Tuning the minimum direct gap of HfTi3O8 (Cmmm) through the biaxial strain in the (100) plane

In this exercise we ask at which biaxial strain in the (100) plane the minimum direct gap of HfTi3O8 (Cmmm) reaches 3.981 eV, within 0.010 eV. We answer the question with GLLB-SC calculations in GPAW 26.7.0. Before these calculations, all structures were relaxed with a different method, r2SCAN. For this task, the runs have been set up at -3, -1.5, 0, +1.5 and +3 % and at no other settings.

At 0 %, where we start, the calculation gives 4.085 eV. Because the result is too high and a single run says nothing about the direction, we add a run at +3 %. The result is 3.979 eV. The result is within the accepted tolerance, so we can stop. An interpolation between the runs places the exact value of 3.981 eV at about +2.94 %.